**Formation energy of crystals that contain gallium: search for a target value**

Which of 16 crystals that contain gallium has a formation energy of −0.387 eV/atom, within 0.050 eV/atom? The formation energy is calculated with LDA in CP2K, one candidate at a time.

Earlier calculations provide the volume per atom of all candidates. They are listed here.

```
candidate     structure  volume per atom (Å³)
GaInSe2          P4/mmm                21.945
AlGa5Sb6             Pm                27.880
Y2Al2GaN5           R3m                13.138
GaInP2             P3m1                22.262
ScGaO3             C2/m                10.695
Ga4Te3S              Cm                27.095
Ga2In4As5P           Cm                25.252
GaIn3Sb4          P-43m                32.227
YGaN2          I4_1/amd                11.989
GaAg2BSe3S           P1                19.963
AlGaIn2Sb3As       Amm2                29.223
AlGaIn2AsN3        Amm2                15.518
Ga2InBiN2          P3m1                17.953
Al3GaAs2P2           Pm                21.089
Ga4TeSe2S           R3m                24.160
Ga3BAs3N             Cm                17.107
```

Earlier data on crystals that contain gallium show that the formation energy is mostly higher where the volume per atom is larger. This holds for crystals that contain gallium and directs the search.

First, AlGa5Sb6 is calculated: −0.157 eV/atom. Since the value is above the target, Ga2In4As5P is chosen for its smaller volume per atom of 25.252 Å³. Its result is −0.241 eV/atom. A straight line through the last two results puts the target at a volume per atom of about 20.684 Å³. Al3GaAs2P2 comes nearest among those left, at 21.089 Å³, and gives −0.517 eV/atom. Linear estimation places the target at a volume per atom near 23.050 Å³. Among the candidates left, GaInP2 lies nearest, at 22.262 Å³, and its result is −0.279 eV/atom. The result exceeds the target. GaInSe2, whose volume per atom is smaller at 21.945 Å³, follows and gives −0.425 eV/atom. This is the crystal sought. The search took five runs.